Biaxial strain in the (100) plane as a control on the band gap of TiO2 (P4_2/mnm)

At which biaxial strain in the (100) plane would the band gap of TiO2 (P4_2/mnm) come to 1.994 eV, within 0.020 eV? We answered this with PBE runs in FLEUR. The geometries used here came from an earlier relaxation with PBEsol. Only the settings -2.4, -1.2, 0, +1.2 and +2.4 % were accessible to the calculations.

The first run, at 0 %, gave 1.882 eV. The value was below the target, and the direction was not yet known, so we tried +2.4 % next. This gave 1.863 eV. Reversing direction, we ran at −1.2 %, with a result of 1.951 eV. From a straight line through the last two points, the target lay at about −3.0 %. The run at −2.4 %, the nearest setting, gave 2.044 eV. No setting met the tolerance. The target of 1.994 eV lay between the results for −2.4 % and −1.2 %, which are neighbouring settings, but neither was close enough. The closest was −1.2 %, at 1.951 eV, and a straight line between the two results reached the target at about −1.8 %.

All runs are collected in the following table in the order they were carried out.

```
strain (%)  band gap (eV)
0                   1.882
2.4                 1.863
−1.2                1.951
−2.4                2.044
```